**Picking out a crystal of wanted elastic constant C11 from crystals that contain bismuth**

Target: an elastic constant C11 of 65.68 GPa, within 2.00 GPa, from a pool of 12 crystals that contain bismuth. Each run covers one candidate, using PBE+D3 in CP2K 2026.2.

From earlier calculations, the volume per atom of every candidate is already known:

\begin{tabular}{lr}
\hline
candidate & volume per atom (Å³) \\
\hline
BiSbTe2Se (R3m) & 32.5 \\
Ba2Ag2BiP (P-6m2) & 30.3 \\
LuBiO3 (P3m1) & 14.4 \\
BiTe (P-3m1) & 34.8 \\
Ca4BiAs (I4mm) & 30.0 \\
AlInBi2 (R3m) & 36.0 \\
Lu2BiAs (R-3m) & 26.0 \\
BiSb3S6 (R3m) & 24.9 \\
BiSbSe3 (R3m) & 28.2 \\
LaBi3 (Cu3Au type) & 31.3 \\
GaBi (zinc blende) & 32.9 \\
Bi2Se3 (R-3m) & 29.1 \\
\hline
\end{tabular}

For crystals that contain bismuth, earlier results mostly pair a larger volume per atom with a lower elastic constant C11. Candidates are picked with this in mind.

1. First up is BiSbTe2Se: 77.84 GPa.
2. Above target, so we choose a larger volume per atom. BiTe (34.8 Å³) gives 78.23 GPa.
3. With BiTe, the value moved away from the target despite the rule of thumb. Since volume per atom does not settle it alone, the search continues. With the result too high, we turn to AlInBi2, which has a larger volume per atom (36.0 Å³). Result: 65.69 GPa.

With this result, the crystal that was looked for is found after three runs.